We search for the biaxial strain in the (100) plane that brings the minimum direct gap of Zn3CdSe2S2 (Cmm2) to 1.217 eV, within 0.010 eV, using PBEsol calculations in VASP. Runs can be made at 0, +0.8, +1.6 and +2.4 % and at no other settings.

A first run at +0.8 % gives 1.126 eV. The result falls short of the target, but one run cannot show the direction. A second run, at 0 %, yields 1.213 eV. This satisfies the target within tolerance, and the search ends.